# Determination of the biaxial strain in the (001) plane at which Mo5B6 (Cmmm) attains a specified volume per atom

The aim is a volume per atom of 9.565 Å³ (tolerance 0.030 Å³) for Mo5B6 (Cmmm), to be reached by adjusting the biaxial strain in the (001) plane. All runs are carried out with the unnamed code at the PBEsol level. Runs are limited to the following settings: -3, -1.5, 0, +1.5 and +3 %.

At 0 %, a value of 9.727 Å³ is obtained. Because stretching a crystal usually gives it more volume, a value that is too high indicates on which side the search should continue. Accordingly, -1.5 % is tried next, and 9.563 Å³ is obtained. With this result inside the tolerance, the search is complete after two runs.